**Choosing the biaxial strain in the (11-20) plane at which AlGaBAs3 (P3m1) attains a required maximum zone-centre phonon frequency without LO shift**

At which biaxial strain in the (11-20) plane does the maximum zone-centre phonon frequency without LO shift of AlGaBAs3 (P3m1) reach 584.28 cm⁻¹, to within 2.00 cm⁻¹? Calculations with PBEsol in VASP are used to find out. Only the settings 0, +1, +2 and +3 % are available for calculation.

At 0 %, the starting point, the result is 626.12 cm⁻¹. With the first setting already at the limit of the range and its result too high, every remaining candidate lies on one side. Next in line is +2 %, with a result of 596.96 cm⁻¹. The last two points, joined by a straight line, reach the target at about +2.9 %. The closest available setting, +3 %, gives 582.92 cm⁻¹. That is close enough to the target to count, and the search ends here.